The aim is to find, among 10 crystals of space group Cm, one with a band gap of 3.000 eV to within 0.070 eV. I compute the band gap for one candidate at a time using MVS in VASP 6.6.1. The structures used here had been relaxed beforehand with HSE06, a different method.

The following table lists the mean atomic mass of all candidates, which is known beforehand.

| candidate | mean atomic mass (u) |
|---|---|
| Ag3TeC3S2N3 | 49.4 |
| Ag3Te2C3SN3 | 57.4 |
| GaCdCuS3 | 57.0 |
| MgNbVO6 | 29.3 |
| MgVPO6 | 22.5 |
| MgTaVO6 | 39.1 |
| ZnGaCuS3 | 49.1 |
| Ag2HgSiTe3Se | 113.3 |
| Ag2HgSiTe3S | 107.4 |
| Ag2HgSiTe3O | 105.4 |

Among crystals of space group Cm, a higher mean atomic mass has mostly gone with a smaller band gap in earlier results, and I rely on this to choose among the candidates.

1. A first calculation for MgTaVO6 yields 2.898 eV.
2. With the result below the target, I move to MgNbVO6, whose mean atomic mass of 29.3 u is lower. The calculation gives 3.026 eV.

The value agrees with 3.000 eV within the tolerance, so this crystal is the answer to the search.